**Finding the share of Hf replaced by Zr at which HfN (rock salt) reaches a given density**

Here it is shown how the share of Hf replaced by Zr can be found at which the density of HfN (rock salt) equals 14.1 g/cm³ to within 0.3 g/cm³. Each run is a calculation with PBEsol in VASP. The choice of settings is limited, since a run can be set up only at 0, 25, 50, 75 and 100 %.

First, the calculation is run at 100 %, giving 7.4 g/cm³. The first run was made at an end of the range, and the value obtained was too low. Only the settings on one side therefore remain, so 50 % is tried next. It gives 10.7 g/cm³. The last step went in the right direction but not far enough. The next run is therefore made further on, at 0 %, and gives 14.1 g/cm³. The result is close enough to the target, 14.1 g/cm³, and no further runs are needed. In total, three runs were made.

For reference, every run made so far is given below, in order.

```
share replaced (%)  density (g/cm³)
100                             7.4
50                             10.7
0                              14.1
```